# Looking for the strain along [001] under uniaxial stress that gives Ga2In4As3P3 (Cm) the wanted uniaxial stress

This search looks for the strain along [001] under uniaxial stress that brings the uniaxial stress of Ga2In4As3P3 (Cm) to 0.63 GPa (tolerance 0.10 GPa). Calculations use r2SCAN in VASP. The available settings are limited to -2, -1, +1 and +2 %, and the answer must be sought among these.

Starting point +2 %, result 1.40 GPa. The value so far is too high. Since more stretching needs more tensile stress, the next run uses −1 %, which gives −0.66 GPa. Going by a linear estimate, about +0.9 %. The nearest setting is +1 %, giving 0.69 GPa. This falls within the tolerance of the target, and the search ends after three runs.

To keep track, the runs just described are listed here in the order they were made.

```
strain (%)  uniaxial stress (GPa)
2                            1.40
−1                          −0.66
1                            0.69
```